Problem: which of 14 crystals of space group P-3m1 that contain sulfur has an elastic constant C11 of 86.2 GPa, within 2.0 GPa? I calculate the elastic constant C11 with PET-MAD-S 1.6 in UPET, one candidate at a time.

The table below shows the volume per atom for every candidate, taken from earlier calculations.

| candidate | volume per atom (Å³) |
|---|---|
| Pb3SeS2 | 27.7 |
| KTiS2 | 20.5 |
| GeSn2S3 | 23.1 |
| Mg3Se2S | 19.6 |
| CdPb2S3 | 24.4 |
| As3Se2S | 20.5 |
| Ba3SeS2 | 34.2 |
| Cd2PbSe2S | 24.0 |
| MgPb2S3 | 23.6 |
| Ge3Se2S | 21.6 |
| Ge2SnS3 | 21.5 |
| WMo2S9 | 25.4 |
| Ge3TeS2 | 22.1 |
| Ge2PbS3 | 22.2 |

Among crystals of space group P-3m1 that contain sulfur, a larger volume per atom has mostly gone with a lower elastic constant C11 in earlier results, and this guides my choice.

I begin with Cd2PbSe2S and get an elastic constant C11 of 93.9 GPa. The result is above the target. Next I try WMo2S9, whose volume per atom is larger (25.4 Å³), and obtain 147.1 GPa. The result for WMo2S9 moved away from the target, against the rule of thumb. So the volume per atom is not all that counts, and I continue the search. To bring the value down I need a larger volume per atom, so I calculate Ba3SeS2 (34.2 Å³) and find 76.7 GPa. The value is too low, so the next candidate is Pb3SeS2, with a smaller volume per atom of 27.7 Å³. It yields 86.3 GPa. This is the crystal I was looking for, found after four runs.